Which of 11 films with (11-20) faces has an electron affinity of 3.932 eV (tolerance 0.070 eV)? Candidates are evaluated sequentially with PBEsol in SIESTA. From earlier calculations, the candidates have the following band gaps:

```
candidate           crystal structure             film  band gap (eV)
Ga3Sb2As(11-20)                  P3m1            4.2 Å            1.2
AlGa2In2As5(11-20)                R3m            8.2 Å            1.1
Si2Ge3Sn(11-20)                  P3m1  4.1 Å, H-capped            2.1
ScGaN2(11-20)                    P3m1            8.4 Å            1.9
HgZnTe2(11-20)                   P3m1            9.0 Å            1.7
Mg4TeS3(11-20)                   P3m1           10.4 Å            2.4
Si2GeSnC2(11-20)                 P3m1            3.5 Å            0.6
InAlN2(11-20)                    P3m1            8.3 Å            1.1
TaAgO3(11-20)                    R-3c            5.5 Å            2.3
GePb4Te4Se(11-20)                 R3m            6.6 Å            0.5
Ca2NCl(11-20)                   P-3m1            3.6 Å            1.3
```

Earlier results for films with (11-20) faces show that a larger band gap mostly accompanies a smaller electron affinity. This trend guides the choice of candidates.

Starting with GePb4Te4Se(11-20), the electron affinity is 4.013 eV. This is above the target, so the next candidate has a larger band gap: AlGa2In2As5(11-20), with a band gap of 1.1 eV. It gives 3.887 eV. This crystal is therefore identified as the one sought, and no further candidates are examined.